To locate the share of Se replaced by Te that brings the bulk modulus of MgSe (rock salt) to 51.62 GPa (tolerance 1.00 GPa), we carried out a series of PET-OMat-S calculations with UPET. Calculations are available only at the following settings: 0, 16.7, 66.7, 83.3 and 100 %.

The first run, at 83.3 %, gives 48.89 GPa. This is too low, and since the direction of change is not yet known, a second run was made at 100 %. It gives 46.05 GPa. Drawing a straight line through the two most recent runs gives an estimate of about 67 %. The nearest setting available is 66.7 %, which yields 49.34 GPa. The direction was correct but the step too small, and a further run at 0 % yields 62.91 GPa. Because the target lies between the values at 0 % and 66.7 %, an intermediate setting, 16.7 %, was tried. It gives 55.31 GPa. Between the neighbouring settings 16.7 % and 66.7 %, the computed values enclose the target of 51.62 GPa, yet both lie outside the tolerance. The best available result is therefore that of 66.7 %, 49.34 GPa. On linear interpolation, the target would be reached at approximately 48 %.

The calculations described above are listed in the following table in the order in which they were performed.

<table>
<tr><th>share replaced (%)</th><th>bulk modulus (GPa)</th></tr>
<tr><td>83.3</td><td>48.89</td></tr>
<tr><td>100</td><td>46.05</td></tr>
<tr><td>66.7</td><td>49.34</td></tr>
<tr><td>0</td><td>62.91</td></tr>
<tr><td>16.7</td><td>55.31</td></tr>
</table>